# A wanted volume per atom for Zn2TeS (P3m1) by adjusting the biaxial strain in the (0001) plane

At which biaxial strain in the (0001) plane does the volume per atom of Zn2TeS (P3m1) reach 23.368 Å³, within 0.050 Å³? Runs with MACE-MPA-0+D3(BJ) in MACE answer this. The choice is limited to -3, -2, -1 and 0 %, since calculations are possible at these settings and at no others.

At 0 %, the first calculation gives 23.695 Å³. It is known that stretching a crystal usually gives it more volume. Because the current value is too high, the next run used -2 % and obtained 23.057 Å³. A linear estimate puts the target at roughly -1.0 %, so the next run is at -1 %, the closest setting. It gives 23.372 Å³. The target is met at -1 %, with 23.372 Å³. That took three runs.